# Search over biaxial strain in the (001) plane for a set minimum direct gap in AlGa4As5 (I-4)

For AlGa4As5 (I-4), the biaxial strain in the (001) plane is varied until the minimum direct gap comes within 0.004 eV of 0.719 eV. All runs use PBEsol in Quantum ESPRESSO. Calculations can be run at -2.4, -1.6, -0.8 and 0 % and at no other settings.

The first run, at 0 %, gives 0.633 eV.

The first run sat at the edge of the available settings. It came out too low. Settings on only one side are left to try. The run with -1.6 % gives 0.694 eV.

By a straight line through the last two results, the target lies at about -2.26 %. -2.4 % is the nearest setting that can be used. It gives 0.719 eV.

This lies close enough to the target of 0.719 eV. The search stops after three runs.